Our task is to locate the strain along [11-20] under uniaxial stress that brings the minimum direct gap of ZnCd2SeS2 (P3m1) to 1.09 eV, within 0.01 eV, by means of revPBE+D3 calculations in GPAW. All structures entered the calculations in the form obtained from an earlier relaxation with PBE. Calculations are available only at the following settings: 0, +1.2, +2.4 and +3.6 %.

The first run, at 0 %, gives 1.15 eV. The first run was made at the extreme setting, and the value obtained is too high. Only settings on one side remain, so +2.4 % is taken next. It gives 1.09 eV. This lies within the tolerance of the target, and the search ends here after two runs.